The band gap is to be calculated, candidate by candidate, for 12 crystals that contain chlorine until one matches 5.61 eV within 0.20 eV. All runs use LDA in FLEUR. The structures used here were obtained from an earlier relaxation with PBEsol. Each candidate's mean atomic mass, known in advance, is given in the table.

| candidate | structure | mean atomic mass (u) |
|---|---|---|
| Cu2BrCl | Pmc2_1 | 60.6 |
| Ca2ZnCl2O2 | I4/mmm | 35.5 |
| CsCl | rock salt | 84.2 |
| K4ClF3 | Pm-3m | 31.1 |
| Li4Cl3F | Pm-3m | 19.1 |
| Li3BrCl2 | Immm | 28.6 |
| K2TeCl6 | Fm-3m | 46.5 |
| CaCl2 | fluorite | 37.0 |
| Cs2AgBiCl6 | I4/mmm | 79.5 |
| Cs2SnPbBr3Cl3 | Cmmm | 93.8 |
| Ce2AsICl2 | P4mm | 92.2 |
| SnClF | P4/nmm | 57.7 |

Earlier results for crystals that contain chlorine show that a higher mean atomic mass mostly goes with a smaller band gap, which guides the choice of candidates. Starting with CaCl2, we obtain a band gap of 4.51 eV. This is too low, so a crystal with a lower mean atomic mass follows: Li4Cl3F, with 19.1 u. It gives 5.56 eV. The search ends with Li4Cl3F, whose result of 5.56 eV matches 5.61 eV after two runs.